Searching crystals of space group P6/mmm for a given product of resistivity and mean free path

This section looks for one among 13 crystals of space group P6/mmm with a product of resistivity and mean free path of 12.331 ×10⁻¹⁶ Ω m², within 0.400 ×10⁻¹⁶ Ω m². Candidates are calculated one at a time with r2SCAN in the unnamed code.

For each candidate, the volume per atom is already known from earlier calculations. The following table gives these values.

| candidate | volume per atom (Å³) |
|---|---|
| ZrC2 | 9.828 |
| SrGa2Ir3 | 17.699 |
| LaGa2 | 23.924 |
| ScB2 | 10.050 |
| LiCu2 | 12.327 |
| CaCu5 | 14.724 |
| CaPt5 | 18.127 |
| Cu2W | 12.854 |
| LuB2 | 11.111 |
| AlP2 | 15.447 |
| YGa2 | 20.827 |
| SrZn5 | 18.177 |
| NbP2 | 14.770 |

Earlier work on crystals of space group P6/mmm gives a rule. A larger volume per atom mostly means a larger product of resistivity and mean free path. The search follows this rule.

The search starts with AlP2. It gives 5.633 ×10⁻¹⁶ Ω m². The value is too low. So the search moves to a larger volume per atom. The next candidate is LaGa2 (23.924 Å³), which gives 18.720 ×10⁻¹⁶ Ω m². A linear estimate from the last two results places the target near a volume per atom of 19.786 Å³. The closest remaining candidate is YGa2 (20.827 Å³). It gives 15.555 ×10⁻¹⁶ Ω m². By a linear estimate, the target needs a volume per atom of about 17.672 Å³. Among the remaining crystals, SrGa2Ir3 is closest (17.699 Å³). It gives 11.122 ×10⁻¹⁶ Ω m². On a straight line through the last two points, the target lies at a volume per atom of about 18.552 Å³. SrZn5, with 18.177 Å³, is nearest among those left. Its result is 12.498 ×10⁻¹⁶ Ω m². So this crystal meets the target of 12.331 ×10⁻¹⁶ Ω m². The search stops.